**Maximum zone-centre phonon frequency without LO shift as a selection criterion for crystals of space group Cm**

Problem: from 13 crystals of space group Cm, find a crystal with a maximum zone-centre phonon frequency without LO shift of 309 cm⁻¹ (tolerance 10 cm⁻¹). The maximum zone-centre phonon frequency without LO shift is computed with MACE-MPA-0 in MACE for one candidate at a time. Earlier calculations have already determined the volume per atom of each candidate. These values are listed here.

| candidate | volume per atom (Å³) |
|---|---|
| Ga3As2P | 22.66 |
| HfSi3Ge2C2 | 14.93 |
| Si3Ge9Sn4 | 25.50 |
| Ga3SbAsPN2 | 17.99 |
| Al2GaSb2As | 27.50 |
| TaReWAsP2 | 14.94 |
| Al2Ga3AsP4 | 21.35 |
| Si5GePb2 | 25.28 |
| CoNiPbS4 | 19.73 |
| Al3GaIn2Sb6 | 31.76 |
| Na3Ag3Au2Se4 | 26.97 |
| Al5AsP2N2 | 16.27 |
| Ga7InAs3P5 | 22.57 |

For crystals of space group Cm, earlier results suggest that a larger volume per atom usually comes with a lower maximum zone-centre phonon frequency without LO shift, so the choice follows that trend.

1. The search begins with Al2Ga3AsP4, and the result is 419 cm⁻¹.
2. Since the value exceeds the target, we turn to a crystal with a larger volume per atom, Si3Ge9Sn4 (25.50 Å³). Its result is 315 cm⁻¹.

With a result this close to 309 cm⁻¹, this crystal is the one looked for, and the search is complete.